The mean nearest-neighbour distance of W4Te3S5 (single layer) should come to 2.5192 Å, give or take 0.0005 Å. We vary the biaxial strain in its plane and compute the mean nearest-neighbour distance with PET-OMat-S in UPET. Calculations exist for -1.5, -0.75, 0, +0.75 and +1.5 % and for no other settings.

A first calculation at 0 % returns 2.5148 Å.

The current value is too low, and stretching a crystal usually moves its atoms apart. We therefore try +0.75 % and get 2.5177 Å.

That is closer, but not there yet. Going further, to +1.5 %, gives 2.5203 Å.

We found no setting within the tolerance. The target of 2.5192 Å lies between the values for +0.75 % and +1.5 %. Of these, +1.5 % is closer, at 2.5203 Å. Interpolating between the two gives roughly +1.18 %.

The table below lists all runs in the order they were made.

```
strain (%)  mean nearest-neighbour distance (Å)
0                                        2.5148
0.75                                     2.5177
1.5                                      2.5203
```